## Finding the pressure that gives ReMoN2O2 (Pc) a chosen volume per atom

The question here is at which pressure the volume per atom of ReMoN2O2 (Pc) reaches 10.460 Å³, to within 0.020 Å³. We answer it with CHGNet 0.3.0 calculations in the chgnet package. Runs were not possible at arbitrary settings. We could use 0, 2, 4 and 6 GPa and no others.

To start, we try 0 GPa, which gives 10.676 Å³.

The result so far is too high. Since pressure lowers the volume per atom, the next setting should lie on the side that corrects this, so we ran 2 GPa, which gave 10.577 Å³.

From a linear estimate based on the last two runs, about 4.4 GPa should reach the target. The closest setting available is 4 GPa, giving 10.472 Å³.

That is close enough to the target of 10.460 Å³, and no further runs were needed. In total the search took three runs.